I wanted to find out which of 15 crystals of space group Imma had a Young's modulus of 148.14 GPa, within 10.00 GPa. The candidates were calculated one at a time with PBEsol in VASP.

From earlier calculations, the mean nearest-neighbour distance of every candidate was already known. These values are listed below.

```
candidate  mean nearest-neighbour distance (Å)
WSnTe4                                    2.75
Si2C                                      1.82
K2Li2TeS                                  2.82
LaGaO3                                    2.06
Li2HSeCl                                  2.02
MgAl2O4                                   1.85
MgZnSnO4                                  2.01
CsSnI2Br                                  3.22
K2Li2SeS                                  2.76
Si2PbN4                                   1.89
HfSnS4                                    2.54
MgGaInO4                                  2.02
BaPbO3                                    2.28
AlInO3                                    1.94
K2Mg2SbP                                  2.95
```

The choice was guided by earlier results for crystals of space group Imma, in which a larger mean nearest-neighbour distance was mostly found together with a lower Young's modulus. The search began with K2Li2SeS. Its Young's modulus came out as 43.30 GPa. Because the result was too low, the search turned to a smaller mean nearest-neighbour distance. BaPbO3, with a mean nearest-neighbour distance of 2.28 Å, gave 107.57 GPa. A linear estimate from the last two results placed the target at a mean nearest-neighbour distance of about 1.98 Å. The nearest candidate left was MgZnSnO4 (2.01 Å), which gave 152.06 GPa. This identified the crystal that had been sought, so no more candidates were checked.